Which of 12 crystals of three elements comes to a formation energy of −2.668 eV/atom, give or take 0.100 eV/atom? To find out, PBE calculations in CP2K 2026.2 are run for one candidate at a time.

Earlier calculations give the volume per atom of each candidate, as listed in the table below.

```
candidate         volume per atom (Å³)
Al5Co2Cu (Pm)                    13.32
In4AsP3 (P3m1)                   27.37
GeSn2Pb5 (Pmm2)                  38.83
SnSiO4 (P321)                    19.95
Ga4Sb3As (Cmmm)                  22.97
Zn3CdTe4 (P-43m)                 31.34
HfMoS5 (Pm)                      24.24
Sr4Sb2O (I4/mmm)                 31.52
MgPb2F6 (I4/mmm)                 14.38
Al4As3P (Pmm2)                   22.82
HfTiO4 (P-42_1m)                 11.61
YNbO4 (P-4m2)                    11.74
```

Earlier results for crystals of three elements point to a tendency for the formation energy to be higher when the volume per atom is larger, and the search makes use of this.

The calculation for SnSiO4, the first candidate, yields a formation energy of −1.860 eV/atom. Since the result lies above the target, the next candidate should have a smaller volume per atom. The crystal MgPb2F6, with 14.38 Å³, gives −2.704 eV/atom. The value is close enough to the target of −2.668 eV/atom, so the search ends with this crystal.